The question is at which strain along [010] under uniaxial stress the density of Cr3Se4 (C2/m) reaches 5.64 g/cm³, within 0.01 g/cm³. Calculations with PBE in VASP 6.6.1 answer it. Only the settings -2, -1, 0, +1 and +2 % are available for runs.

Starting at 0 % gives a value of 5.60 g/cm³. It is known that stretching a crystal usually lowers its density. The value reached so far is too low. The next run therefore uses -1 %. Its result is 5.62 g/cm³. A straight line through the two latest points reaches the target at roughly -2.0 %. The setting -2 % comes closest. The run there gives 5.65 g/cm³. This lies within the tolerance, and the search ends.

All runs described above appear in the following table. They are given in the order of execution.

| strain (%) | density (g/cm³) |
|---|---|
| 0 | 5.60 |
| -1 | 5.62 |
| -2 | 5.65 |